**Picking a crystal by its band gap among crystals of space group I4_1/a**

We search 14 crystals of space group I4_1/a for a band gap of 5.65 eV, within 0.20 eV, calculating one candidate after another with r2SCAN in VASP 6.6.1. For each candidate, the mean nearest-neighbour distance is already known from earlier calculations, as listed here.

```
candidate,mean nearest-neighbour distance (Å)
ZnCu2O4,1.87
KIO4,1.94
SrAu2O4,2.10
KTcSe4,2.45
ZnAu2O4,2.02
CaWSe4,2.45
Li4PH,1.99
CaWO4,1.91
HfSiO4,1.73
In4Au,2.87
Mn2ZnO4,1.94
Au2PbO4,2.10
Li4HN,1.93
CaWS4,2.33
```

In earlier results for crystals of space group I4_1/a, the band gap was mostly smaller where the mean nearest-neighbour distance was larger. This tells us which candidate to try next.

The first calculation, for CaWS4, gives a band gap of 1.16 eV.

Too low, which points to a smaller mean nearest-neighbour distance. HfSiO4, at 1.73 Å, gives 5.51 eV.

That is close enough to 5.65 eV. This crystal is the answer, and the search took two runs.